**Finding the share of Ti replaced by Nb that gives TiC (rock salt) a desired mean nearest-neighbour distance**

The question addressed here is at which share of Ti replaced by Nb the mean nearest-neighbour distance of TiC (rock salt) reaches 2.227 Å, within 0.004 Å, and it is answered by PBEsol calculations in the unnamed plane-wave code. Calculations are available only at 0, 25, 50, 75 and 100 %, so the answer can be given only in terms of these settings.

The search begins at 50 %, where the calculation yields 2.180 Å.

The value lies below the target, but one run alone cannot show which way to go, and a second run at 75 % therefore follows. It gives 2.208 Å.

From a straight line through the last two results, the target should be reached at about 92 %, and the run at the nearest available setting, 100 %, yields 2.225 Å.

No further calculation is required, as this result already lies within the tolerance.